This search went through 10 crystals of three elements to find one with a band gap of 3.12 eV, within 0.20 eV, with the band gap obtained for each candidate in turn from GLLB-SC calculations in GPAW. The crystal structures had been relaxed beforehand with rev-vdW-DF2. The table below gives the mean atomic mass of every candidate, which was known beforehand.

| candidate | structure | mean atomic mass (u) |
|---|---|---|
| Sn2AsF | Pmn2_1 | 82.83 |
| Ge2TeSe | Pmc2_1 | 87.96 |
| MoTeSe | P-3m1 | 100.84 |
| WMoTe4 | Pmmn | 131.70 |
| ZrPtS4 | P-3m1 | 69.09 |
| Ge4Se3S | R3m | 69.94 |
| SnPb3O4 | P4mm | 100.54 |
| LiHO | P4/nmm | 7.98 |
| SnPbCl4 | C2/m | 77.95 |
| ZnPb2F6 | Immm | 65.97 |

For crystals of three elements, earlier results had shown that the mean atomic mass and the band gap mostly moved in opposite directions, with a higher mean atomic mass giving a smaller band gap. We relied on this when choosing. Ge4Se3S was taken first, and its band gap came out at 0.43 eV. Since the value was too low, the next candidate had a lower mean atomic mass. This was ZnPb2F6, with a mean atomic mass of 65.97 u, and it gave 6.62 eV. Since the value was too high, the next candidate had a higher mean atomic mass. This was ZrPtS4, with a mean atomic mass of 69.09 u, and it gave 1.02 eV. No crystal was found. The guiding rule, together with the values obtained so far, narrowed the expected mean atomic mass to the range from 65.97 u to 69.09 u, yet no candidate left untried lay within it. The nearest value came from ZrPtS4, which gave 1.02 eV.